### Finding the biaxial strain in the (0001) plane that gives Al2PN (P3m1) a chosen mean nearest-neighbour distance

The question now is at which biaxial strain in the (0001) plane the mean nearest-neighbour distance of Al2PN (P3m1) reaches 2.0318 Å, to within 0.0010 Å. I answer it with PBEsol calculations in Quantum ESPRESSO 7.5. Keep in mind that the only settings I am able to compute are -2, -1, 0, +1 and +2 %.

To start, I take 0 % and get 2.0253 Å.

The current result is too low. I use the fact that stretching a crystal usually moves its atoms apart, so +1 % is the natural next step. It gives 2.0312 Å.

This is close enough to the target of 2.0318 Å, and the search ends after two runs.